Calculations with GLLB-SC in GPAW 26.7.0 were used to establish the biaxial strain in the (0001) plane at which WMoTe4 (P-3m1) attained a minimum direct gap of 1.26 eV, with a tolerance of 0.01 eV. Before the properties were calculated, each structure had been relaxed at the rev-vdW-DF2 level. The grid of settings comprised -0.8, 0, +0.8 and +1.6 % only.

Starting at 0 %, we obtained 1.20 eV. The result fell short of the target. With only one point available, the direction of change was unknown, and a further run at +0.8 % gave 1.14 eV.

A straight line through the last two runs reached the target at about -0.80 %. The nearest available setting was -0.8 %, which gave 1.26 eV. This agreed with the target of 1.26 eV within the tolerance, and no more runs were needed after three runs.